Calculations with PET-OMat-S in UPET were run on one candidate at a time to find which of 11 point defects in crystals that contain nitrogen had a substitution energy of 3.96 eV, within 0.20 eV. The following values of change in volume per atom, one per candidate, came from earlier calculations.

```
candidate,crystal structure,defect,change in volume (%)
GaAlN2,P-4m2,"Ge-doped, cell of 32 atoms",5.6
B3PN2,P3m1,"Si-doped, cell of 24 atoms",-0.5
InAlN2,P3m1,"Sn-doped, cell of 36 atoms",2.0
ZrTi2CrN4,Cm,"Ru-doped, cell of 32 atoms",-0.1
YScInN3,Imm2,"Ti-doped, cell of 54 atoms",-0.9
PtN2,Pa-3,"Te-doped, cell of 24 atoms",4.2
Y2ScGaN4,R3m,"Pb-doped, cell of 32 atoms",2.8
ZrTi3N4,Cmmm,"Mo-doped, cell of 32 atoms",-1.2
ZrNbN2,P-3m1,"Se-doped, cell of 32 atoms",4.4
Sc2GaIn3N6,P4mm,"Cd-doped, cell of 48 atoms",0.8
ScAl5N6,R3,"Pb-doped, cell of 48 atoms",1.1
```

In earlier results for point defects in crystals that contain nitrogen, a higher substitution energy was mostly found where the change in volume per atom was larger. This trend guided the search. For the first candidate, Pb-doped Y2ScGaN4, the calculated substitution energy was 2.55 eV. To bring the value up toward the target, Te-doped PtN2 was taken next for its larger change in volume per atom of 4.2 %. The result was 3.17 eV. The value was too low. The search moved to a larger change in volume per atom with Se-doped ZrNbN2 (4.4 %), which gave 4.10 eV. With a result within the tolerance around the target of 3.96 eV, this crystal was taken as the match after three runs.